Finding the strain along [0001] under uniaxial stress that gives Si7GeC8 (R3m) the wanted mean nearest-neighbour distance

This search looks for the strain along [0001] under uniaxial stress that gives Si7GeC8 (R3m) a mean nearest-neighbour distance of 1.8881 Å, within 0.0020 Å. All runs use PBE in VASP. Only a fixed set of settings is available for runs, namely -3, -2, -1 and 0 %.

Starting at 0 %, we get 1.9005 Å. Running -2 % next gives 1.8775 Å. The choice of side comes from the fact that stretching a crystal usually moves its atoms apart, and the value before it was too high.

A linear estimate based on the last two runs lands at about -1.1 %. The run at the nearest setting, -1 %, gives 1.8887 Å. This falls inside the tolerance, so the search is finished.